## Selecting from crystals that contain silicon by Young's modulus

Using PET-OMat-S in UPET 0.3.1, candidates from 8 crystals that contain silicon are calculated one after another to find a Young's modulus of 74.9 GPa, within 6.0 GPa.

From earlier calculations, the formation energies of the candidates are as follows.

```
candidate      structure  formation energy (eV/atom)
Nb3Si4As2           C222                     −0.4219
ZnSiSb2            I-42d                      0.0408
CoNi2RuSi8          Cmmm                     −0.3795
ZrTa3Si4              Pm                     −0.5579
Ni5Pd3Si2Ge6          Pm                     −0.3543
ZrHf4Ti2IrSi8         Pm                     −0.7148
ZrTi3Si4          Cmc2_1                     −0.7873
NiPtSiGe            Pmm2                     −0.3345
```

In earlier results for crystals that contain silicon, the Young's modulus is mostly lower where the formation energy is higher. This is used to choose the next candidate. A first calculation, for Ni5Pd3Si2Ge6, yields a Young's modulus of 124.6 GPa. With the result too high, NiPtSiGe is chosen for its higher formation energy of −0.3345 eV/atom. It yields 123.4 GPa. The value lies above the target, so the search turns to a higher formation energy and takes ZnSiSb2, at 0.0408 eV/atom. This gives 76.9 GPa. With this result, the crystal sought has been found.